Aim: among 11 crystals of four elements, find one with a Young's modulus of 194.54 GPa, within 7.00 GPa. Candidates are calculated one by one with SevenNet-0 in SevenNet. Earlier calculations give the following formation energy for the candidates.

\begin{tabular}{lrr}
\hline
candidate & structure & formation energy (eV/atom) \\
\hline
CsRbCu2O4 & Amm2 & -1.03 \\
Hf2Ti3NbN6 & Cm & -1.67 \\
CoNiCu4Sn2 & Amm2 & -0.02 \\
In2Au3SnBi3 & P3m1 & -0.13 \\
La3TiAl2O9 & Cmmm & -3.29 \\
ScGa2InO6 & P-3m1 & -2.24 \\
LaYTi2S6 & Fm-3m & -1.45 \\
CoCuAuSn & Pmmm & 0.10 \\
ZnCdSi2Bi4 & I-4 & 0.31 \\
BaSrIrO4 & I4mm & -1.93 \\
Ga3InSb2As2 & Cm & -0.21 \\
\hline
\end{tabular}

Guide for the search: in crystals of four elements, earlier results pair a higher formation energy mostly with a lower Young's modulus.

First candidate: In2Au3SnBi3, with a Young's modulus of 20.77 GPa. Being below the target, this result points to a crystal with a lower formation energy. ScGa2InO6, whose formation energy is -2.24 eV/atom, gives 185.41 GPa. A lower formation energy should raise the result. Candidate La3TiAl2O9 (-3.29 eV/atom) gives 197.63 GPa. This crystal is the one sought. Search complete.